The search covers 14 crystals of space group R3m for a mean nearest-neighbour distance of 2.7695 Å ± 0.0300 Å. Each candidate is calculated separately with PBEsol in SIESTA 5.4.2.

Mean atomic mass is already known for each candidate:

| candidate | mean atomic mass (u) |
|---|---|
| Ga2O3 | 37.49 |
| Zn3Cd2Se2S3 | 67.51 |
| LiAlO2 | 16.48 |
| MgZn4CdS6 | 49.22 |
| In3AgAu2 | 141.04 |
| AlInO3 | 37.96 |
| Li4Au2SiSn | 71.06 |
| Cd5Se2S3 | 81.62 |
| TiAgS2 | 54.96 |
| GaCu3Ag3Sb | 88.22 |
| HfTaSiC | 99.88 |
| BiAs7 | 91.68 |
| MgGaInO4 | 38.98 |
| AlIn3N4 | 53.43 |

In earlier results for crystals of space group R3m, the mean atomic mass and the mean nearest-neighbour distance mostly rise together. A candidate with a higher mean atomic mass is therefore expected to have a larger mean nearest-neighbour distance.

First run: Zn3Cd2Se2S3, giving 2.4267 Å. The result is below target. Next is HfTaSiC, with a higher mean atomic mass of 99.88 u, giving 2.3314 Å. For HfTaSiC, the result departs from the target despite its mean atomic mass. The search goes on. In3AgAu2 follows, chosen for its higher mean atomic mass of 141.04 u. Result: 2.7590 Å. The target is met within the tolerance, and this crystal ends the search.